For Ca5Se4O (I4/mmm), which pressure gives a band gap of 1.857 eV, within 0.010 eV? I find out by running r2SCAN calculations in VASP. Before these calculations, I relaxed the crystal structures with a different method, PBEsol. You can choose among 0, 2, 4 and 8 GPa, since these are the settings at which runs can be done.

Starting at 0 GPa, I obtain 2.121 eV. Too high on the first run, at a setting that cannot be pushed further: so the remaining candidates all lie on one side. The next run uses 2 GPa and gives 2.063 eV.

I fit a straight line to the last two runs and read off about 9.1 GPa. The run at 8 GPa, the nearest available setting, gives 1.861 eV. This is within the tolerance of the target, so I stop here after three runs.